# Selecting from films that contain tellurium by target electron affinity

One candidate at a time, the electron affinity of 8 films that contain tellurium is calculated with PBEsol+D3 in SIESTA 5.4.2 until one comes to 4.2 eV within 0.1 eV.

Earlier calculations give the following band gap for each candidate.

```
candidate,crystal structure,film,band gap (eV)
ZnTe(10-10),–,"7 Å, Te at the surface",1.94
CdTe(110),zinc blende,4.6 Å,2.19
Zn2TeSe(10-10),–,"7 Å, Se at the surface",2.15
Zn3Te2Se(11-20),P3m1,8.5 Å,1.94
Hg5TeSe4(100),I-4m2,4.4 Å,1.33
HgTe(10-10),wurtzite,8.0 Å,1.14
ZnHg2Te3(010),Imm2,13.8 Å,0.90
HgCdTe2(100),Pmn2_1,6.9 Å,1.79
```

Earlier results for films that contain tellurium show that those with a larger band gap mostly have a smaller electron affinity, which guides the choice.

The first candidate is Hg5TeSe4(100), with an electron affinity of 4.0 eV.

As the value is below the target, HgTe(10-10) is chosen next for its smaller band gap of 1.14 eV. It yields 3.9 eV.

Against the rule of thumb, HgTe(10-10) lands further from the target. The band gap alone does not decide the outcome, and the search goes on. As the value is below the target, ZnHg2Te3(010) is chosen next for its smaller band gap of 0.90 eV. It yields 4.2 eV.

Close enough to 4.2 eV, so this crystal is the one looked for.